## A step-by-step search among crystals that contain nitrogen for a target shear modulus

We have 14 crystals that contain nitrogen. We want one with a shear modulus of 134 GPa, give or take 4 GPa. Each candidate is calculated separately with SevenNet-l3i5 in SevenNet 0.13.0.

The next table shows one known value per candidate. It is the formation energy, taken from earlier calculations.

| candidate | structure | formation energy (eV/atom) |
|---|---|---|
| Al3GaPN3 | Pm | -0.8271 |
| TiRuCN | P4/mmm | -0.1820 |
| Sc2AlN3 | I4/mmm | -1.6044 |
| Mg4Zr2SiGeN8 | P1 | -0.9898 |
| Y2Sc2AlN5 | R3m | -1.5897 |
| AlGa3In2N6 | Cm | -0.4212 |
| MgGaN | P4/nmm | -0.4294 |
| GaN | wurtzite | -0.5056 |
| HfTi2CN2 | P-3m1 | -1.5016 |
| TaBiN2Cl2 | Cmmm | -0.5396 |
| Ti5In2CoN2 | I4/mmm | -0.7460 |
| ZrTaNb2N4 | P3m1 | -1.2518 |
| MgSiN2 | P3m1 | -0.8530 |
| Sc2CuSiN4 | P-6m2 | -0.7607 |

We can use earlier results for crystals that contain nitrogen. In these, a higher formation energy usually comes with a lower shear modulus. So the formation energy helps us choose. First we calculate TiRuCN. The result is 66 GPa. The value lies below the target. The next candidate should have a lower formation energy. Mg4Zr2SiGeN8 has -0.9898 eV/atom, and it gives 56 GPa. The result for Mg4Zr2SiGeN8 moved away from the target. This goes against the rule of thumb. So the formation energy is not all that counts. We continue the search. To bring the result up, Sc2AlN3 is calculated next, with a lower formation energy of -1.6044 eV/atom. It gives 137 GPa. Here we have found the crystal we were looking for. No more candidates need checking.